Which biaxial strain in the (100) plane brings the volume per atom of Zn2BrN (Pnma) to 19.1 Å³? We accept anything within 0.1 Å³. To find out, we run PBE in VASP 6.6.1. There are runs at -2.4, -1.2, 0, +1.2 and +2.4 %. Those are the only settings we can use.

We start at 0 %. The result is 18.8 Å³. Right now we are too low. From physics, stretching a crystal usually gives it more volume. So the next run should use +2.4 %. That run gives 19.4 Å³. A linear estimate from the last two points puts the target near +1.2 %. We run at +1.2 %, the closest available setting. That gives 19.1 Å³. This is close enough to 19.1 Å³. We are done, after three runs.